### The share of S replaced by Te at which SiS2 (I-42d) reaches a set lattice parameter c

Runs with SevenNet-l3i5 in SevenNet are used to find the share of S replaced by Te at which SiS2 (I-42d) reaches a lattice parameter c of 9.64 Å. A deviation of up to 0.07 Å is accepted. Calculations are available only at 0, 25, 50, 75 and 100 %.

The search starts at 100 %. The result is 10.16 Å. A value that is too high came from the first run. That run used a setting at the end of the range. The remaining candidates all lie on one side. 75 % comes next. The result is 9.78 Å.

Further in the same direction lies 50 %. The run there gives 9.42 Å. No setting meets the tolerance. The target of 9.64 Å falls between the results for 50 % and 75 %. These two settings are neighbours. 75 % comes closest, at 9.78 Å. Linear interpolation puts the target at about 65 %.